So for In2AsP (P-4m2), we're looking for the strain along [100] under uniaxial stress where the band gap comes out at 0.76 eV, within 0.01 eV. The runs are LAK, done in VASP. One thing to know: the crystal structures came from an earlier relaxation with PBE. We can't pick any setting we like. We can run at 0, +1, +2 and +3 %, and only there.

Let's begin at 0 %. We get 0.85 eV. Too high at the extreme setting. So we can drop that end and look only the other way. +2 % is next. The result is 0.76 eV. Close enough to 0.76 eV. We can stop.